Among 10 films with (11-20) faces, one with an electron affinity of 3.630 eV, within 0.100 eV, was sought. Each candidate was calculated in turn with PBE+D3(BJ) in CP2K 2026.2. The structures used here came from an earlier relaxation with PBEsol.

The candidates, with their band gap from earlier calculations, were as follows.

```
candidate	crystal structure	film	band gap (eV)
Zn2SeS(11-20)	R3m	7.8 Å	2.2
SiC(11-20)	wurtzite	10.8 Å, H-capped	2.8
ZnSiP2(11-20)	P3m1	3.7 Å	1.6
NaLiCl2(11-20)	R-3m	11.3 Å	4.7
Cd2HgSeS2(11-20)	P3m1	8.4 Å	1.3
AlGaInAs3(11-20)	P3m1	8.2 Å	1.1
La2SeO2(11-20)	P-3m1	4.0 Å	2.5
CuAgBr2(11-20)	R3m	6.1 Å	1.4
CdZnS2(11-20)	R3m	7.9 Å	2.1
InGaZnO4(11-20)	R3m	8.3 Å	1.4
```

Earlier results for films with (11-20) faces showed that those with a larger band gap mostly had a smaller electron affinity. This guided the choice of candidates.

1. First, CdZnS2(11-20) was calculated: 3.982 eV.
2. Being too high, the result pointed to a larger band gap. La2SeO2(11-20) (2.5 eV) was calculated next and gave 1.911 eV.
3. A straight line through the last two results put the target at a band gap of about 2.2 eV. Of the candidates left, Zn2SeS(11-20) came nearest, at 2.2 eV, and gave 3.615 eV.

This was the crystal that was sought, and the search stopped after three runs.